Calculations with LDA, run in PySCF, are used to find the number of layers that gives BN (P6_3/mmc) an electron affinity of 1.59 eV within 0.03 eV. The crystal structures had been relaxed beforehand with a different method, r2SCAN+rVV10. The runs are restricted to the settings 1, 2, 3 and 5 layers. Intermediate values cannot be computed.

At 3 layers, the first calculation yields 2.04 eV. The result exceeds the target. To find which way to go, a further run is made at 5 layers, which gives 2.14 eV. The last step went the wrong way, so the next run is at 2 layers, on the other side. It gives 1.88 eV. The last step did not go far enough. Continuing to 1 layer gives 1.60 eV. This agrees with the target of 1.59 eV within the tolerance. The search stops.